## The pressure required for a chosen volume per atom in LiScF4 (R-3m)

Find the pressure for which the volume per atom of LiScF4 (R-3m) is 11.20 Å³, to within 0.05 Å³. The volume per atom comes from PBE calculations in ABINIT 10.8.3. The available settings are 0, 1.5, 3 and 6 GPa. There are no runs at any other setting.

At 0 GPa, the result is 11.49 Å³. The value so far is too high. Since pressure lowers the volume per atom, the next setting to try is 3 GPa, on the side that this points to. It gives 10.98 Å³.

On a straight line through the last two results, the target sits at about 1.7 GPa. At 1.5 GPa, the nearest setting, we get 11.22 Å³. That meets the target of 11.20 Å³ within the tolerance, which ends the search.

The table below repeats each run from the text above, in chronological order.

| pressure (GPa) | volume per atom (Å³) |
|---|---|
| 0 | 11.49 |
| 3 | 10.98 |
| 1.5 | 11.22 |